We sought the pressure at which the volume per atom of Sr6ZnRu2O12 (C2/m) reaches 13.4 Å³, within 0.1 Å³, using PBE calculations in Quantum ESPRESSO 7.5. No setting other than 0, 3, 6 and 9 GPa is accessible to the calculations.

The starting point was 0 GPa, which gave 14.1 Å³. So far the result is too high. It is known that pressure lowers the volume per atom. The search therefore moves to 3 GPa. There the value is 13.7 Å³. Drawing a straight line through the last two results gives about 5.2 GPa for the target. The closest setting available, 6 GPa, gave 13.4 Å³. This lies within the tolerance of the target value. No further runs are needed.

The table that follows reports each run in the order of calculation.

| pressure (GPa) | volume per atom (Å³) |
|---|---|
| 0 | 14.1 |
| 3 | 13.7 |
| 6 | 13.4 |